The density of states near the Fermi level of 8 crystals that contain barium is to be calculated with r2SCAN+D3(BJ) in GPAW, one candidate at a time, until one meets 0.524 states/eV per atom within 0.010 states/eV per atom. The candidates and their volumes per atom, known from earlier calculations, are listed below.

<table>
<tr><th>candidate</th><th>volume per atom (Å³)</th></tr>
<tr><td>BaAlSi (P-6m2)</td><td>27.583</td></tr>
<tr><td>BaAu5 (P6/mmm)</td><td>22.181</td></tr>
<tr><td>Ba2P (R-3m)</td><td>50.289</td></tr>
<tr><td>BaAl2C2 (P-3m1)</td><td>15.234</td></tr>
<tr><td>BaSi2 (P6/mmm)</td><td>24.835</td></tr>
<tr><td>BaAl4 (I4/mmm)</td><td>23.315</td></tr>
<tr><td>Ba2N (R-3m)</td><td>35.255</td></tr>
<tr><td>Ba3MgO (Pm-3m)</td><td>34.912</td></tr>
</table>

Previous results for crystals that contain barium suggest that their density of states near the Fermi level mostly rises with the volume per atom, being higher where the volume per atom is larger. This relation guided which candidates were tried.

For the first candidate, BaAl4, the calculation gives 0.243 states/eV per atom. The result is below the target, so Ba2N, with a larger volume per atom of 35.255 Å³, is calculated next and gives 0.522 states/eV per atom. Since this result lies within the tolerance, the crystal is the one sought, and no further candidates were needed.